# Finding the biaxial strain in the (0001) plane at which AlInO3 (R3c) reaches a target in-plane stress

The question: at which biaxial strain in the (0001) plane does the in-plane stress of AlInO3 (R3c) reach -4.564 GPa, within 0.900 GPa? We answer it with PET-OMat-S calculations in UPET. Only -2, -1, +1 and +2 % can be used as settings.

The first run is at -2 %. It gives -9.142 GPa.

The current result is too low. We know that more stretching needs more tensile stress. So we move to -1 %. The result there is -4.397 GPa.

This is within the tolerance. The search ends after two runs.

For exactly -4.564 GPa, interpolation gives a setting of about -1.04 %.